# Target band gap for CdS (wurtzite): search over thickness of a film with (10-10) faces

The search looks for the thickness of a film with (10-10) faces that brings the band gap of CdS (wurtzite) to 1.88 eV within 0.03 eV, using r2SCAN+D4 calculations in the unnamed code. Runs are possible only at 3.6, 7.1, 10.7 and 14.3 Å.

At 7.1 Å, the first calculation gives 2.02 eV. To find the direction from a result that is too high, a second run is made at 3.6 Å, giving 2.39 eV.

Wrong direction. Switching to the other side, the run at 10.7 Å gives 1.88 eV. With this result inside the tolerance, the search for 1.88 eV is complete.